This section records a search for the strain along [0001] under uniaxial stress that brings the mean nearest-neighbour distance of ScInN2 (P-6m2) to 2.143 Å, with a tolerance of 0.001 Å. All runs use PBEsol in VASP 6.6.1. Calculations are available only at the following settings: 0, +1.2, +2.4 and +3.6 %.

A first calculation at +3.6 % gives 2.131 Å.
With the first value too low at an end of the available range, all remaining settings lie on one side of it. Next comes +2.4 %, at which the result is 2.136 Å.
A linear estimate from the last two runs puts the target at about +0.7 %. The closest setting available is +1.2 %, and it gives 2.142 Å.
This is within the tolerance, and the search ends after three runs.